This search looks for the biaxial strain in the (001) plane that brings the density of Ni3PdSi4 (Pm) to 6.60 g/cm³, to within 0.01 g/cm³, using LDA in VASP 6.6.1. Because runs can only be performed at 0, +1, +2 and +3 %, the question comes down to choosing among these settings.

A first calculation at 0 % yields 6.66 g/cm³.
It is known that stretching a crystal usually lowers its density. Since the value found so far is too high, the search shifts accordingly to +2 %, where the result is 6.54 g/cm³.
A linear estimate from the last two runs points to roughly +1.0 %, so the next run uses the nearest available setting, +1 %, and yields 6.60 g/cm³.
This is within the tolerance of the target value, so no further runs are needed.